Adjusting strain along [111] under uniaxial stress to obtain a given volume per atom for Hg4Te3Se (P-43m)

At which strain along [111] under uniaxial stress does the volume per atom of Hg4Te3Se (P-43m) come to 33.80 Å³, within 0.04 Å³? I settle this with PBE+D3 calculations in SIESTA 5.4.2. My calculations are restricted to the settings -3.6, -2.4, -1.2 and 0 %, so I cannot evaluate any value in between.

At -3.6 %, the first calculation yields 32.94 Å³.

The result so far is too low. Since stretching a crystal usually gives it more volume, I move to -1.2 %, which gives 33.66 Å³.

Moving in the same direction, I run next at 0 % and obtain 33.79 Å³.

With this the target is met, and I close the search after three runs.